### Search among sheets that contain manganese for a set band gap

There are 9 sheets that contain manganese. We need one with a band gap of 0.600 eV within 0.020 eV. Each candidate is run separately with LDA in GPAW 26.7.0. From earlier calculations, the mean nearest-neighbour distance of every candidate is known. It is listed below.

```
candidate    mean nearest-neighbour distance (Å)
MnSnP2SeS5                                  2.18
MnGe2Te4                                    2.68
MnGe2Se4                                    2.49
MnSnP2Se5S                                  2.27
MnSnP2Se4S2                                 2.24
MnGe2S4                                     2.35
MnSnP2Se6                                   2.32
MnPTe3                                      2.48
MnSnP2S6                                    2.17
```

Earlier results on sheets that contain manganese are used here. In that group, the band gap is mostly smaller where the mean nearest-neighbour distance is larger. Run 1 is MnSnP2Se6. The band gap comes out at 0.466 eV. The result is below target. We move to a smaller mean nearest-neighbour distance and pick MnSnP2Se5S (2.27 Å). Result: 0.460 eV. MnSnP2Se5S went the wrong way. So the mean nearest-neighbour distance is not all that counts. We go on. Since the value is below the target, the search moves to a crystal with a smaller mean nearest-neighbour distance, namely MnSnP2SeS5 (2.18 Å), which gives 0.587 eV. This crystal fits the target 0.600 eV. The search ends here, after three runs.